# Tuning the in-plane stress of MgZnO2 (P-4m2) by biaxial strain in the (100) plane

The biaxial strain in the (100) plane at which MgZnO2 (P-4m2) has an in-plane stress of 1.85 GPa (tolerance 0.40 GPa) is determined from a series of PBE+rVV10L calculations with VASP. Calculations are available only at -2, -1, +1 and +2 %.

At +2 %, the calculation yields 4.27 GPa. It is known that more stretching needs more tensile stress. As the value so far is too high, the search continued with +1 %. The result was 2.11 GPa. The deviation from the target 1.85 GPa is within the tolerance, so the search stops here.